### Picking one of the crystals that contain phosphorus by its maximum zone-centre phonon frequency without LO shift

We look for a maximum zone-centre phonon frequency without LO shift of 1036 cm⁻¹, within 30 cm⁻¹, among 14 crystals that contain phosphorus. Each candidate is calculated in turn with LDA in SIESTA. From previous calculations, the bulk moduli of the candidates are:

```
candidate	structure	bulk modulus (GPa)
WPI	P-6m2	81.87
BaPb2P2	P-3m1	43.17
TaNbP2	Imm2	221.02
In4Sb3P	P-43m	52.17
BP	P-6m2	72.73
AlGaSbP	Pmm2	68.38
Mg3AsP	Pmm2	53.07
B2PN	R3m	226.72
Zn2SiSnP4	I-4	88.56
MgAgP	P-62m	97.08
MgZnPI	P3m1	36.67
WPCl	P-6m2	75.70
B2PN	P-4m2	236.86
InBPN	R3m	139.43
```

The choice is guided by a trend seen earlier for crystals that contain phosphorus. Those with a higher bulk modulus mostly show a higher maximum zone-centre phonon frequency without LO shift. The first candidate is In4Sb3P, with a maximum zone-centre phonon frequency without LO shift of 284 cm⁻¹. Since the value lies below the target, we take B2PN (R3m), whose bulk modulus is higher at 226.72 GPa. Its result is 1034 cm⁻¹. Since this lies within the tolerance, the search ends with this crystal.